For ZrSiC2 (R3m), the strain along [0001] under uniaxial stress yielding a minimum direct gap of 1.836 eV to within 0.006 eV is sought. HSE06@PBE calculations with GPAW 26.7.0 are used for this purpose. The geometries used here were obtained from an earlier relaxation with r2SCAN. Only the settings 0, +0.75, +1.5 and +2.25 % were accessible to the calculations.

The search is started at 0 %, where 1.851 eV is obtained. The value from the first run at an extreme setting was found to be too high, which left settings on one side only. +0.75 % was taken next and gave 1.823 eV. No setting meets the tolerance. The neighbouring settings 0 % and +0.75 % give results either side of the target of 1.836 eV, but neither lies close enough. The nearer is +0.75 %, with 1.823 eV, and a straight line between the two results reaches 1.836 eV at about +0.40 %.